### Finding a target maximum zone-centre phonon frequency without LO shift among crystals of space group Imm2

Which of these 8 crystals of space group Imm2 reaches a maximum zone-centre phonon frequency without LO shift of 577.13 cm⁻¹ within 10.00 cm⁻¹? Running them in turn with SevenNet-l3i5 in SevenNet. The table lists the volume per atom for each candidate. These values come from earlier calculations.

```
candidate  volume per atom (Å³)
AlIn2P2N                 19.992
Ge9Pb                    25.448
YSc2In2N5                12.851
ScAl2InO6                10.030
TiMoP2                   14.864
Nb2AsP                   17.108
Cd2PbS3                  29.188
TiNbVN3                   9.803
```

Among crystals of space group Imm2, earlier results link a larger volume per atom to a lower maximum zone-centre phonon frequency without LO shift in most cases. The choice follows this.

Nb2AsP first. Result: 331.52 cm⁻¹.

This is below the target, so a crystal with a smaller volume per atom is next: TiNbVN3, with 9.803 Å³. It gives 575.03 cm⁻¹.

The crystal we looked for is found. The search ends.